### Which pressure puts the density of CsInSO (Pmm2) where I want it

Question for this entry: at which pressure does the density of CsInSO (Pmm2) come to 4.85 g/cm³ (within 0.02 g/cm³)? I answer it with MACE-MPA-0 runs in MACE 0.3.16. For this, I am restricted to runs at 0, 1.5, 3 and 4.5 GPa.

Starting at 0 GPa, I get 4.35 g/cm³. So far the result is too low. I know that pressure raises the density, so the next setting to try was 3 GPa. It gave 4.70 g/cm³. A straight line through the last two runs reaches the target at about 4.3 GPa. The nearest setting available is 4.5 GPa, which gives 4.84 g/cm³. This is within tolerance, so the search ends after three runs.